### Adjusting biaxial strain in the (001) plane to reach a given volume per atom in SiO2 (C2)

At which biaxial strain in the (001) plane does SiO2 (C2) have a volume per atom of 16.795 Å³, within 0.040 Å³? This is determined with PET-OMAD-S calculations in UPET. Runs are possible only at -2, -1, 0, +1 and +2 %.

Run 1 is at 0 %: 17.262 Å³.

Stretching a crystal usually gives it more volume. As the value is too high, −1 % is the next setting to try. It gives 17.041 Å³.

A straight-line estimate gives about −2.1 %. The nearest setting, −2 %, yields 16.819 Å³.

This is close enough to 16.795 Å³. The search is complete.